Among 11 films with (001) faces, I searched for the one whose net spin moment per atom is 1.256 μB, with a tolerance of 0.070 μB. I calculated the net spin moment per atom for each candidate in turn using r2SCAN in VASP. All structures were taken from an earlier relaxation with PBE. The following table shows the density of states near the Fermi level of the candidates, as known from earlier calculations.

```
candidate,crystal structure,film,DOS within 0.2 eV of the Fermi level (states/eV per atom)
Mn2As(001),P4/nmm,12.6 Å,0.575
V4GaS8(001),F-43m,14.6 Å,0.230
Fe2Ni3(001),–,"13 Å, Ni at the surface",0.788
Fe(001),bcc,5.7 Å,0.991
MnNi2Mo(001),–,"11 Å, Mn at the surface",1.046
Mn3CoB4(001),–,"8 Å, Co at the surface",0.482
Ni3Pd2(001),C2/m,10.9 Å,1.056
CrP(001),Pnma,8.9 Å,0.540
Fe4B3(001),C2/c,11.2 Å,0.465
Sr2CrO4(001),I4/mmm,6.4 Å,0.490
SrMnPbO4(001),–,"12 Å, Pb at the surface",0.088
```

For films with (001) faces, earlier results suggest that the net spin moment per atom is mostly larger when the density of states near the Fermi level is higher. I used this rule to pick candidates.

I began the search with Mn2As(001) and obtained 2.117 μB. This was too high, so I chose a crystal with a lower density of states near the Fermi level next: V4GaS8(001), whose density of states near the Fermi level is 0.230 states/eV per atom. It gave 0.381 μB. Using the last two results for a linear estimate, I expected the target at a density of states near the Fermi level of about 0.404 states/eV per atom. Among the remaining crystals, Fe4B3(001) with 0.465 states/eV per atom was the nearest, and its result was 1.207 μB. So this is the crystal I was searching for, and I stopped at this point.